# Finding the biaxial strain in the (0001) plane that gives Zn2AlInO5 (P6_3/mmc) the wanted volume per atom

This entry tracks the search for the biaxial strain in the (0001) plane that brings the volume per atom of Zn2AlInO5 (P6_3/mmc) to 11.611 Å³, within 0.020 Å³, using r2SCAN calculations in the unnamed code. Runs exist for -1, 0, +1 and +2 % and for no other settings.

The first run, at 0 %, gives 11.348 Å³.

So far the result is too low. We know that stretching a crystal usually gives it more volume, so the search moves to +2 %. That run gives 11.612 Å³. That is within the tolerance, so the search stops here.